### Finding the strain along [001] under uniaxial stress that gives NiCu2PbS4 (I-4) a chosen transverse strain

Goal: a transverse strain of 0.3 % for NiCu2PbS4 (I-4), within 0.1 %, by choosing the strain along [001] under uniaxial stress. Method: revTPSS, run in VASP. Runs are available only at -1.6, -0.8, +0.8 and +1.6 %.

The first run, at -1.6 %, gives 0.6 %. At this point the value is too high. A known fact helps here: a crystal that is stretched in one direction usually shrinks across it. It points the search toward +0.8 %. The value for +0.8 % is -0.3 %. Draw a straight line through the last two results. It meets the target near -0.80 %. We run the nearest setting, -0.8 %, and get 0.3 %. The target was 0.3 %. This result lies within the tolerance, so we stop after three runs.

The table lists every run described above, in the order in which it was made.

```
strain (%),transverse strain (%)
-1.6,0.6
0.8,-0.3
-0.8,0.3
```